Which of the crystals that contain aluminium came closest to the wanted formation energy

In this example we had 15 crystals that contain aluminium and wanted to find one with a formation energy of -0.41 eV/atom, within 0.10 eV/atom. We calculated the formation energy with PBE in VASP, one candidate at a time.

Before starting, we collected the volume per atom of every candidate from earlier calculations, as shown in the following table.

| candidate | structure | volume per atom (Å³) |
|---|---|---|
| LuCr5Al7 | Imm2 | 14.9 |
| Er3Al2Co6 | Im-3m | 15.7 |
| Al4Ni2RhRu | R-3m | 12.9 |
| Sc3AlN4 | C2/m | 10.8 |
| AlCu2Ag2 | Immm | 15.0 |
| Al5InN6 | Cm | 11.4 |
| Al3InSb2AsP | Pmm2 | 27.4 |
| HfAl2Ni2 | Pbcm | 14.4 |
| AlBiO3 | R32 | 12.5 |
| Al5CuW2 | P4/mmm | 14.8 |
| CeAl2Ga2 | I4/mmm | 19.8 |
| YAl2N3 | Immm | 10.8 |
| Al2In2SbAs2P | Pm | 27.1 |
| YAl2InO6 | R32 | 10.3 |
| LaAlO3 | I4/mcm | 11.1 |

We used a trend seen in earlier results for crystals that contain aluminium: those with a larger volume per atom mostly had a higher formation energy. This guided which candidate we picked.

We started with Sc3AlN4. Its formation energy was -1.66 eV/atom. Since the value was too low, the next candidate needed a larger volume per atom. We took Er3Al2Co6 (15.7 Å³), which gave -0.36 eV/atom. Its result fell within the tolerance of the target, and we ended the search after two runs.